Minimum direct gap of Cd10Se9S (Cm) as a function of shear strain between [010] and [100]

This section determines the shear strain between [010] and [100] at which Cd10Se9S (Cm) has a minimum direct gap of 0.44 eV, within 0.01 eV, using PBEsol in the unnamed plane-wave code. Only the following settings are available for the runs: 0, +1.5, +3 and +4.5 %.

At 0 %, the first run gives 0.50 eV.

Because the opening run already used the outermost setting and came out too high, the search could move in one direction only. The next run used +3 %, with the result 0.44 eV. That is close enough to 0.44 eV, so the search stops after two runs.